For Ge4Sn3Te7 (C2/m), the aim was to find the biaxial strain in the (010) plane at which the density reaches 6.168 g/cm³, to within 0.030 g/cm³. The calculations were made with r2SCAN in VASP. The calculations can only be carried out at -3, -1.5, 0, +1.5 and +3 %, so the answer is limited to these settings.

The first run, at 0 %, gave 6.301 g/cm³.
With the result too high, I relied on the fact that stretching a crystal usually lowers its density. That points towards +3 %, which gave 6.018 g/cm³.
Drawing a straight line through the last two results, one arrives at about +1.4 %. The closest setting available is +1.5 %, and it gave 6.160 g/cm³.
With this result the target is met within the tolerance, after three runs.